# Screening crystals that contain hafnium for one particular band gap

The task is to find, among 12 crystals that contain hafnium, one with a band gap of 4.10 eV, give or take 0.20 eV. Each candidate is calculated in turn with PBEsol in the unnamed plane-wave code.

Previous work has computed the shortest interatomic distance for each candidate. The table collects these values.

| candidate | shortest distance (Å) |
|---|---|
| HfMnF6 (Fm-3m) | 2.00 |
| HfSi2 (Cmcm) | 2.41 |
| HfC (rock salt) | 2.30 |
| Cs2HfI6 (Fm-3m) | 2.83 |
| HfS2 (rutile) | 2.49 |
| SrHfO3 (Imma) | 2.07 |
| Hf2PbC (P6_3/mmc) | 2.27 |
| HfO2 (Pca2_1) | 2.03 |
| HfSiO4 (I4_1/amd) | 1.63 |
| SrHfO3 (I4/mcm) | 2.07 |
| HfTiO4 (P2_12_12) | 1.89 |
| Hf3N4 (R-3m) | 2.02 |

Earlier results for crystals that contain hafnium show a pattern. Those with a larger shortest interatomic distance mostly have a smaller band gap. That helps steer the search.

The first candidate is Cs2HfI6. Its band gap comes out at 2.02 eV. That is too low, so the next candidate should have a smaller shortest interatomic distance. The choice is HfS2, whose shortest interatomic distance is 2.49 Å. It gives 0.26 eV. With HfS2, the value went the wrong way. The shortest interatomic distance clearly does not tell the whole story. We continue. Since the result is too low, we move to HfMnF6, whose shortest interatomic distance of 2.00 Å is smaller. Its result is 4.92 eV. The result is too high. The next pick is SrHfO3 (Imma), with a larger shortest interatomic distance of 2.07 Å. It returns 4.00 eV. That result is close enough to the target of 4.10 eV. The search ends with this crystal.